The question is at which strain along [0001] under uniaxial stress the transverse strain of Si5Ge (P-3m1) reaches 0.428 %, within 0.040 %. This can be answered with calculations using Tersoff in LAMMPS. Of all the settings one might want, only -2, -1, +1 and +2 % can actually be computed.

The first run, at -1 %, gives 0.209 %. So far the result is too low, and because a crystal that is stretched in one direction usually shrinks across it, the search moves to -2 %. That run gives 0.423 %. That counts as a match for the target, and the search is finished after two runs.